Using PBEsol+D3(BJ) in GPAW, we search for the biaxial strain in the (001) plane that gives TeH2O4 (P2_12_12_1) a minimum direct gap of 1.82 eV, within 0.01 eV. The calculations start from structures that had already been relaxed with r2SCAN+D3(BJ). Only the settings -2.25, -1.5, -0.75 and 0 % were available for the calculations.

Our first run is at 0 %, and it comes out at 1.75 eV.

Because the starting setting was already at the edge of the range, a result that is too low leaves the search with only one direction to move in. Trying −0.75 % next gives 1.78 eV.

A straight line through the last two runs reaches the target at about −1.75 %. The nearest available setting is −1.5 %, which gives 1.82 eV.

The result is within the tolerance, so the search is complete after three runs in total.

To keep track of them, the runs are listed here in the same order in which they were done.

```
strain (%),minimum direct gap (eV)
0,1.75
-0.75,1.78
-1.5,1.82
```